This search concerned the strain along [11-20] under uniaxial stress needed for ZnCdTeSe (P3m1) to reach a volume per atom of 28.255 Å³, within 0.010 Å³. The volume per atom was calculated with PET-OMAD-S, using UPET 0.3.1. Runs were possible at 0, +0.8, +1.6 and +2.4 % and at no intermediate or further settings.

The first run, at +0.8 %, gave 28.184 Å³.

Because stretching a crystal usually gives it more volume, and the value obtained so far was too low, the appropriate next setting was +1.6 %. It gave 28.259 Å³.

This was within the tolerance, and the search ended there.